Task: find the biaxial strain in its plane at which ZnSnBr6 (single layer) has a mean nearest-neighbour distance of 2.64 Å (tolerance 0.01 Å). Method: PET-OMAD-S, in UPET. Given: calculations can be carried out at 0, +1, +2 and +4 % and at no intermediate or further setting.

The first run is at 0 % and gives 2.60 Å. It is known that stretching a crystal usually moves its atoms apart. With the value too low, the search moves to +1 %, which gives 2.61 Å. The last two runs, joined by a straight line, put the target near +4.0 %. Run at +4 %, the closest available: 2.64 Å. This is close enough to the target, and the search ends here after three runs.